## Screening crystals of space group P-4m2 for a target band gap

Which of 15 crystals of space group P-4m2 has a band gap within 0.070 eV of 1.857 eV? Candidates are calculated one by one with PBEsol in VASP. Earlier calculations give the formation energy for every candidate, as shown in the following table.

```
candidate   formation energy (eV/atom)
ScBN2                           -0.832
NiPd2SiGe2                      -0.366
Bi2SeCl2O                       -0.673
KNa3Al2In2                       0.049
HfSiC2                           0.014
ZrTiSi2O8                       -3.008
In6AsP5                         -0.198
FeNi3Pd3Pt                      -0.030
Hf2CuAuSi4                      -0.513
ZrSnO4                          -2.584
Al3CuAs2S2                      -0.600
Al2Ga3InN6                      -0.782
In4SbAsP2                       -0.135
TiSi3C4                         -0.144
KInSe2                          -0.758
```

The candidates are crystals of space group P-4m2. For such crystals of space group P-4m2, earlier results link a higher formation energy with a smaller band gap in most cases. The choice relies on this link.

The first calculation, for KInSe2, yields a band gap of 0.766 eV. The result is too low, so the next candidate has a lower formation energy: ScBN2, at -0.832 eV/atom. It gives 0.513 eV. The value for ScBN2 went the wrong way, which shows that formation energy does not fully determine the result. The search continues. To bring the value up, ZrSnO4 is calculated next, with a lower formation energy of -2.584 eV/atom. It yields 1.823 eV. This crystal meets the target, which ends the search.